Calculations with MACE-MPA-0 in MACE were made one candidate at a time to find which of 9 crystals that contain lead had a bulk modulus of 41.95 GPa, with a tolerance of 4.00 GPa. For each candidate, the volume per atom was available from previous calculations, as the table shows.

```
candidate   structure  volume per atom (Å³)
Si6GePb2C7       P3m1                  13.6
Zr7Pb2O16         R-3                  13.3
HgPb2B2O6        R-3m                  14.1
Sr2HfPbO6       Fm-3m                  14.9
LiInPb2O6       P-31m                  13.5
GePb2C         Pmn2_1                  24.4
Ga4SiPb           R3m                  22.0
PtSnPbC          P3m1                  21.5
MnPbTe2          C2/m                  29.8
```

Among crystals that contain lead, a larger volume per atom had mostly gone with a lower bulk modulus in earlier results. The choice of candidates followed this trend. The first candidate was PtSnPbC, whose bulk modulus came out at 63.68 GPa. The value lay above the target. The next candidate therefore had a larger volume per atom: GePb2C, with 24.4 Å³, which gave 47.53 GPa. This was too high, so a crystal with a larger volume per atom was taken next: MnPbTe2, whose volume per atom was 29.8 Å³. It gave 44.71 GPa. With this, the crystal in question had been found, and the search concluded.